This section determines the strain along [001] under uniaxial stress at which TaP (I4_1md) has a mean nearest-neighbour distance of 2.5098 Å, to within 0.0010 Å, using r2SCAN+rVV10 calculations in the unnamed code. I could run the calculations only at the following settings: -2, -1, 0, +1 and +2 %.

My first calculation was made at 0 % and gave 2.5199 Å.
The last result was too high, and because stretching a crystal usually moves its atoms apart, the following run used -1 %. It returned 2.5137 Å.
According to a linear estimate, the target lies at about -1.6 %. The run at -2 %, as close to this as the settings allow, gave 2.5073 Å.
The search ended without a match. The target of 2.5098 Å falls between the results for the neighbouring settings -2 % and -1 %, but both lie outside the tolerance. I report -2 % as the closest, at 2.5073 Å, and linear interpolation places the target near -1.6 %.